Tuning the band gap of TiNbVO6 (Cm) by biaxial strain in the (001) plane

This search looks for the biaxial strain in the (001) plane that brings the band gap of TiNbVO6 (Cm) to 0.53 eV. A deviation of up to 0.02 eV is accepted. All runs use r2SCAN in VASP. The geometries used here come from an earlier relaxation with PBE. Calculations could be carried out at -1.5, 0, +1.5 and +3 % and at no other settings.

Run one is at +1.5 %, with a result of 0.63 eV. The target is lower than this. A second point at 0 % is taken to find the direction. It returns 0.52 eV. The tolerance is met, and the search stops after two runs. The exact target of 0.53 eV would lie at roughly +0.14 %, by interpolation between the runs.